Goal: an effective hole mass of 1.63 mₑ, within 0.06 mₑ. Candidates: 9 crystals of space group P4/mmm. Method: PBE in VASP, one candidate per run.

Earlier calculations give the band gap of each candidate. The table lists them.

```
candidate	band gap (eV)
Ca6SbPCl6	1.8
Tl2BrCl	2.1
Na2BrF	4.5
Ca6AsPCl6	1.8
CsSnI2Cl	0.5
Ca6BiPCl6	1.7
Rb2CaSnBr6	1.3
KYHf2O6	3.1
SrMgCl4	3.1
```

The rule for crystals of space group P4/mmm is simple. A larger band gap mostly comes with a larger effective hole mass. So band gap guides the search. First candidate: Ca6SbPCl6. Result: 0.40 mₑ. This is too low, so we need a larger band gap. Na2BrF has 4.5 eV. Its result is 1.60 mₑ. So this is the crystal we wanted. It meets 1.63 mₑ.